Protocol: the pressure needed for a target volume per atom of BaTiO3 (R3m)

Aim: the pressure that brings the volume per atom of BaTiO3 (R3m) to 12.2 Å³, within 0.1 Å³. Method: PBEsol in GPAW 26.7.0. The set of settings I can compute is fixed to 0, 4, 8 and 16 GPa, and no other setting can be checked.

I start at 0 GPa. The result is 12.8 Å³. So far the value is too high. It is known that pressure lowers the volume per atom. I therefore choose 4 GPa as the next setting and obtain 12.4 Å³. The direction was right, but the step too short. At 8 GPa, further on, the result is 12.1 Å³. This is close enough to 12.2 Å³, so no further run is needed.

The table below lists all runs described above, in the order in which I made them.

| pressure (GPa) | volume per atom (Å³) |
|---|---|
| 0 | 12.8 |
| 4 | 12.4 |
| 8 | 12.1 |